The elastic constant C13 of ZnO (wurtzite) should come to 123 GPa, within 1 GPa. The question is which biaxial strain in the (0001) plane achieves this. Runs with PBEsol in Quantum ESPRESSO are used to find out. Settings are fixed in advance. They are -2.25, -1.5, -0.75 and 0 %, and runs are possible at these only.

The first run is at 0 %. It gives 112 GPa. No setting lies past the one used first. That first value was too low. The search can therefore move in one direction only. It moves to -1.5 %, which gives 121 GPa.

The change helped but was not enough. A run further on, at -2.25 %, gives 126 GPa. No setting meets the target. Its value, 123 GPa, falls between the results for -2.25 % and -1.5 %. These two settings are neighbours. Both miss by more than the tolerance. -1.5 % comes closest, with 121 GPa. Linear interpolation puts the target at about -1.80 %.